Which of 11 point defects in crystals that contain osmium has a substitution energy of 1.798 eV, within 0.080 eV? The search answers this by calculating one candidate at a time with PBEsol in VASP 6.6.1. The change in volume per atom of each candidate is known from earlier calculations. The table lists these values.

```
candidate  crystal structure                      defect  change in volume (%)
ScOs2               P6_3/mmc  Hf-doped, cell of 36 atoms                   0.0
LiAgOs2O6                R32   B-doped, cell of 40 atoms                   1.3
OsSe2                   Pa-3   S-doped, cell of 24 atoms                  -1.0
OsSb2                   Pnnm  Nb-doped, cell of 24 atoms                   1.9
TiOs               CsCl type  Au-doped, cell of 32 atoms                   0.8
SrCaOsH6               F-43m  Co-doped, cell of 36 atoms                  -2.0
OsO2                P4_2/mnm   V-doped, cell of 24 atoms                  -0.8
ZrOsP                  P-62m  Se-doped, cell of 27 atoms                   1.2
YOs2                P6_3/mmc  Gd-doped, cell of 36 atoms                   0.1
LaOs4As12               Im-3  Ag-doped, cell of 34 atoms                   1.2
LaOs4P12                Im-3  Te-doped, cell of 34 atoms                   2.2
```

For point defects in crystals that contain osmium, earlier results link change in volume per atom and substitution energy. A higher value of one mostly comes with a higher value of the other. The choice of candidates follows this.

The first run is for Hf-doped ScOs2. It gives -0.069 eV. This result is too low. A crystal with a larger change in volume per atom is therefore next. This is B-doped LiAgOs2O6, with a change in volume per atom of 1.3 %. It gives 3.501 eV. A straight line through the last two results puts the target at a change in volume per atom of about 0.7 %. Among the remaining candidates, Au-doped TiOs comes nearest, at 0.8 %. It gives 1.541 eV. The target is higher than this. A larger change in volume per atom is needed. Se-doped ZrOsP, with 1.2 %, yields 1.838 eV. This is within the tolerance. This crystal is the one sought.